For ZrSO (P4/nmm), the strain along [110] under uniaxial stress is to be found at which the minimum direct gap equals 1.556 eV within 0.004 eV. Runs are made with G0W0@PBE in VASP. The calculations were performed on structures previously relaxed at the PBEsol level. No settings other than 0, +1, +2 and +3 % are available for runs.

The first run, at 0 %, gives 1.526 eV. The first run was made at an extreme of the available settings, and the value obtained was too low. Only the settings on one side therefore remain, and +2 % is taken next. It gives 1.585 eV.

A linear estimate from the last two results places the target near +1.0 %. The closest setting available is +1 %, which yields 1.556 eV. The tolerance is met, and no further runs are needed. In all, three runs were made.